## H4CSN2 (Pnma): finding the pressure that gives a chosen minimum direct gap

We seek the pressure at which the minimum direct gap of H4CSN2 (Pnma) comes to 3.742 eV, within 0.020 eV. Each run is a calculation with r2SCAN+D4 in the unnamed code. The available runs are limited to 0, 1.5, 3 and 4.5 GPa.

At 1.5 GPa, the calculation yields 3.626 eV.

The first result is too low. A second run at 4.5 GPa is needed to see the trend, and it gives 3.451 eV.

By a linear estimate, the target lies at about -0.5 GPa. The closest setting we can use is 0 GPa, which gives 3.755 eV.

The result falls within the tolerance around the target. The search is complete after three runs.

The runs discussed so far are summarised in the table below, in the sequence in which they were performed.

```json
[
  {"pressure (GPa)": 1.5, "minimum direct gap (eV)": 3.626},
  {"pressure (GPa)": 4.5, "minimum direct gap (eV)": 3.451},
  {"pressure (GPa)": 0, "minimum direct gap (eV)": 3.755}
]
```